# Minimum direct gap of Ba2TiSnO6 (P4/mmm) as a function of strain along [001] under uniaxial stress

We asked at which strain along [001] under uniaxial stress the minimum direct gap of Ba2TiSnO6 (P4/mmm) reaches 1.81 eV, to within 0.01 eV, and answered this with optB88-vdW calculations in VASP 6.6.1. The geometries entering these calculations come from a prior relaxation with PBE. Runs could be performed only at 0, +0.75, +1.5 and +2.25 %.

The search begins at 0 %, with a result of 1.99 eV.

Because the first run was made at an extreme setting and its value came out too high, the search can move in one direction only. With +0.75 %, the result is 1.93 eV.

Fitting a straight line to the last two points gives an estimate of about +2.25 %. The next run is at the nearest available setting, +2.25 %, and gives 1.81 eV.

The result falls within the tolerance, which completes the search after three runs.